Finding the strain along [11-20] under uniaxial stress that gives Mo2TeSeS2 (P3m1) a chosen minimum direct gap

Our task is to find the strain along [11-20] under uniaxial stress that brings the minimum direct gap of Mo2TeSeS2 (P3m1) to 0.417 eV, within 0.010 eV. Each trial is a calculation with SCAN, run in VASP. The atomic positions and cell shapes had already been relaxed with PBE+D3(BJ). The present calculations start from those structures. The choice is restricted. Runs are possible at -2, -1, 0, +1 and +2 %, and not at values in between.

The search begins at +1 %, and this run gives 0.461 eV. We are above the target so far. To learn which way to go, we calculate at +2 % as well, which gives 0.410 eV. This is within the tolerance of the target, so the search ends after two runs. An interpolation between the runs puts the exact value of 0.417 eV at about +1.86 %.